Which of 11 crystals of space group I-4m2 has an elastic constant C11 of 152.97 GPa, within 9.00 GPa? Candidates are calculated one at a time with MACE-MPA-0 in MACE. Earlier calculations give the formation energy of each candidate:

| candidate | formation energy (eV/atom) |
|---|---|
| YTaSiGeO8 | -2.8068 |
| Si9C | 0.1537 |
| ScBS3 | -0.9411 |
| GaIn2AsP2 | -0.2731 |
| GaIn2As2P | -0.2665 |
| AlGa2P3 | -0.4976 |
| In3AsP2 | -0.2372 |
| ZrNbSi2O8 | -2.9933 |
| NbGaO4 | -2.3765 |
| Hf2Ti2CN | -0.9515 |
| In5AsP4 | -0.2342 |

Earlier results for crystals of space group I-4m2 indicate that those with a higher formation energy mostly have a lower elastic constant C11, and the search uses this.

1. First, In5AsP4 is calculated. Its elastic constant C11 is 108.47 GPa.
2. Since the value is too low, the next candidate is ScBS3, whose formation energy is lower (-0.9411 eV/atom). Result: 184.75 GPa.
3. The linear estimate from the last two results is a formation energy of about -0.6466 eV/atom. The closest candidate left is AlGa2P3, at -0.4976 eV/atom, which gives 150.49 GPa.

The search stops here, since this crystal matches 152.97 GPa.